Finding the biaxial strain in the (001) plane that gives Sc2GeTe2Se2 (I-4m2) the wanted strain normal to the plane

We look for the biaxial strain in the (001) plane that gives Sc2GeTe2Se2 (I-4m2) a strain normal to the plane of -0.241 %, within 0.050 %, using PET-OMat-S calculations in UPET. Keep in mind that calculations are possible at -1.6, -0.8, +0.8 and +1.6 % only.

We start at -1.6 % and obtain 0.494 %.

So far the result is too high, and it is known that a crystal that is stretched in a plane usually gets thinner across it. The search therefore continues with +0.8 % and obtains -0.222 %.

This result lies within the tolerance, and the search ends here.